Aim: among 17 crystals that contain aluminium, find one with an estimated Vickers hardness of 4.80 GPa, within 0.40 GPa. Candidates are calculated one by one with r2SCAN in VASP 6.6.1.

Earlier calculations give the following formation energy for the candidates.

| candidate | structure | formation energy (eV/atom) |
|---|---|---|
| AlAs | P4_2/mnm | -0.56 |
| Al4SbAsP2 | P-42m | -0.54 |
| Al2SbAs | P3m1 | -0.39 |
| AlGaPN | Pmm2 | -0.63 |
| Al3Sb2As | Imm2 | -0.36 |
| Al4Sb3As | P-43m | -0.32 |
| Al2Ga2SbAs3 | Cmm2 | -0.43 |
| Al3P2N | P3m1 | -0.73 |
| GaAlAs2 | P3m1 | -0.53 |
| Al4SbAs3 | P-43m | -0.51 |
| GaAlN2 | Cm | -1.18 |
| AlAs | zinc blende | -0.63 |
| Al2InP3 | Imm2 | -0.62 |
| Al4PN3 | P-43m | -1.14 |
| Al3GaSbAs3 | Pm | -0.48 |
| AlInSbP | R3m | -0.35 |
| Al4As3P | P-43m | -0.66 |

Among crystals that contain aluminium, those with a higher formation energy have mostly had a lower estimated Vickers hardness in earlier results. The choice follows this trend.

For Al3GaSbAs3, calculated first, the result is 6.12 GPa. The result is too high. The next candidate is Al2SbAs, with a higher formation energy of -0.39 eV/atom. It gives 5.54 GPa. Since the value is above the target, AlInSbP follows, with its higher formation energy of -0.35 eV/atom. It gives 4.97 GPa. That matches the target within tolerance. The search ends with this crystal.